This brief seeks the thickness of a hydrogen-capped film with (110) faces that brings the minimum direct gap of Ge (diamond) to 2.27 eV within 0.07 eV, using AM05 in SIESTA. The geometries used were relaxed with PBE in advance. The choice of setting is confined to 4.1, 6.1, 8.1 and 10.2 Å.

At 8.1 Å, the first result is 1.17 eV. As the value is too low and the direction is not yet known, the next run is at 6.1 Å. It yields 1.62 eV. The direction is right, the step too small. A run further on, at 4.1 Å, yields 2.26 eV. The result is close enough to the target, and no further runs are needed.